The question here is at which biaxial strain in the (0001) plane the mean nearest-neighbour distance of HfSeS (P3m1) reaches 2.577 Å, within 0.001 Å. I answer it with calculations using optB88-vdW in VASP. The calculations can be set up at -3.6, -2.4, -1.2 and 0 %, and at no other settings.

The run at 0 % comes out at 2.596 Å. The value so far is too high. Since stretching a crystal usually moves its atoms apart, the next run moves to -2.4 %, which gives 2.577 Å. The result is within the tolerance, so no further runs are needed. The search took two runs in total.